The question is which of 9 crystals of space group P-6 that contain nitrogen has an elastic constant C13 of 206.38 GPa, within 4.00 GPa. I calculated the elastic constant C13 for one candidate at a time, with SevenNet-l3i5 in SevenNet 0.13.0. Earlier calculations give the mean nearest-neighbour distance of each candidate. Here they are:

```
candidate    mean nearest-neighbour distance (Å)
Ta3Al3N8                                    1.88
Na3Sc3Ga2N6                                 2.03
HfCrN2                                      2.01
Ta2NbN3                                     2.09
HfWN2                                       2.09
Na3Ga2In3N6                                 2.05
Al3P3N8                                     1.68
Ge3Sn3N8                                    1.91
ZrCrN2                                      2.06
```

The choice was guided by earlier results for crystals of space group P-6 that contain nitrogen. In those, a larger mean nearest-neighbour distance mostly came with a higher elastic constant C13.

Al3P3N8 came first. Its elastic constant C13 is 88.92 GPa. This falls short. HfCrN2 has a larger mean nearest-neighbour distance, 2.01 Å, so I tried it next. It gives 139.18 GPa. That is too low. So the next candidate has a larger mean nearest-neighbour distance: HfWN2, at 2.09 Å. It gives 203.97 GPa. That matches the target of 206.38 GPa. The search ends with this crystal, after three runs.